We look for the share of Ga replaced by Al that brings the mean nearest-neighbour distance of Ga3InO6 (Cm) to 1.910 Å, allowing a deviation of 0.002 Å. The runs are PBE calculations carried out in VASP. Here the available settings are 0, 16.7, 66.7, 83.3 and 100 %, and results exist for no others.

The search opens with a run at 100 %, which gives 1.834 Å. We started at one end of the available settings, and the value there is too low. Only the settings on the opposite side can help, so the next run uses 83.3 % and yields 1.836 Å. Since the last step helped without reaching the target, we continue in the same direction to 16.7 %. The result is 1.906 Å. This moved towards the target but fell short, so we go further, to 0 %, and obtain 1.910 Å. Since this lies within the tolerance of the target value, we stop here, having made four runs in total.